Adjusting the biaxial strain in the (010) plane to set the volume per atom of AlGaIn6S8 (Amm2)

The question was at which biaxial strain in the (010) plane the volume per atom of AlGaIn6S8 (Amm2) would reach 27.08 Å³, within 0.05 Å³. Calculations with PBE in VASP were used to answer it. Only the settings -2.4, -1.2, 0, +1.2 and +2.4 % were open to calculation.

At 0 %, the first calculation yielded 27.35 Å³. The current result was too high. As stretching a crystal usually gives it more volume, the setting was moved to -1.2 %, where the value came out at 27.11 Å³. Since the value was within the tolerance, the search concluded, having required two runs in all.